Here the biaxial strain in the (10-10) plane is varied until the band gap of SiC (R3m) comes to 1.440 eV, allowing 0.010 eV either way. Each run is a PBE calculation in Quantum ESPRESSO. Of all the settings one might want, only 0, +0.8, +1.6 and +2.4 % can actually be computed.

Starting at 0 %, the calculation gives 1.739 eV. The first run used a setting at one end of the range, and its value came out too high. That leaves only the settings on one side, so the next run uses +0.8 %. It gives 1.635 eV. A straight line through the last two runs reaches the target at about +2.30 %. The nearest available setting is +2.4 %, which gives 1.445 eV. That is within tolerance of the target, so the search stops here.